Among 12 crystals that contain platinum, the workflow seeks one with a Fermi velocity within 0.300 ×10⁵ m/s of 9.617 ×10⁵ m/s, calculating the Fermi velocity with PBEsol in Elk for one candidate at a time. All calculations use structures relaxed earlier with PBE.

The mean atomic mass is available for all candidates beforehand:

| candidate | structure | mean atomic mass (u) |
|---|---|---|
| MnPt3 | Cu3Au type | 160.04 |
| InPt3 | Cu3Au type | 175.01 |
| Pt2SiGe | P4/mmm | 122.72 |
| NiPtRu2 | P4mm | 113.98 |
| MnPtSb | half-Heusler | 123.93 |
| NiPtRu2 | P3m1 | 113.98 |
| PtSi | CsCl type | 111.58 |
| NiPtRu2 | P2/m | 113.98 |
| Al2Pt | I4/mmm | 83.01 |
| LiIn2Pt | Heusler | 107.92 |
| Pt3Sn | Cu3Au type | 175.99 |
| Zn2Pt | antifluorite | 108.61 |

In earlier results on crystals that contain platinum, mean atomic masses and Fermi velocities mostly move in opposite directions, a higher mean atomic mass going with a lower Fermi velocity. The search relies on this. InPt3 comes first and gives 3.809 ×10⁵ m/s. Too low. A candidate with a lower mean atomic mass is next, Pt2SiGe (122.72 u), which gives 6.510 ×10⁵ m/s. This is too low, so the next candidate has a lower mean atomic mass: Al2Pt, with 83.01 u. It gives 9.601 ×10⁵ m/s. The crystal therefore meets the target 9.617 ×10⁵ m/s, which completes the search.